Calculations with r2SCAN in VASP are made one candidate at a time, to find which of 13 crystals that contain aluminium has a density of 4.94 g/cm³, within 0.20 g/cm³. The table below lists the mean atomic mass of each candidate, known beforehand.

| candidate | mean atomic mass (u) |
|---|---|
| LaAl2GaSb4 (Cm) | 93.7 |
| AlGaIn2Sb3As (Cm) | 95.8 |
| Al3Ga2Sb4As (Cm) | 78.2 |
| ScAl3N4 (Pmm2) | 22.7 |
| ZrAl2PbO6 (P4/mmm) | 44.8 |
| AlIn3SbAs2P (Amm2) | 84.3 |
| Al4SiSN2 (I-42m) | 24.5 |
| Al4CdAs4S (R3m) | 55.2 |
| ScAlIn2O6 (Cm) | 39.8 |
| TiAlN2 (P4/mmm) | 25.7 |
| Sc2AlSi2 (P4/mbm) | 34.6 |
| Al2Ga5As4P3 (R3m) | 56.8 |
| TaAl2Pt (I4/mmm) | 107.5 |

Guided by earlier results for crystals that contain aluminium, the search relies on the finding that those with a higher mean atomic mass mostly show a higher density.

First up is TiAlN2, with a result of 4.73 g/cm³. Since the value is below the target, Sc2AlSi2 follows, its mean atomic mass of 34.6 u being higher. It returns 3.31 g/cm³. Against expectation, Sc2AlSi2 lands further from the target. Clearly mean atomic mass alone does not decide the outcome, and the search continues. To bring the value up, a crystal with a higher mean atomic mass is chosen: Al2Ga5As4P3, at 56.8 u. It gives 4.35 g/cm³. Joining the last two results with a straight line points to a mean atomic mass of roughly 69.4 u. That makes Al3Ga2Sb4As, with 78.2 u, the next choice. It returns 4.65 g/cm³. By a linear estimate from the last two results, the target lies near a mean atomic mass of 98.9 u. The closest remaining candidate is AlGaIn2Sb3As, at 95.8 u, which yields 5.24 g/cm³. The last two points suggest, along a straight line, a mean atomic mass near 86.9 u. Among those left, AlIn3SbAs2P is closest at 84.3 u, and its result is 5.01 g/cm³. That matches the target of 4.94 g/cm³, so this crystal is the one sought.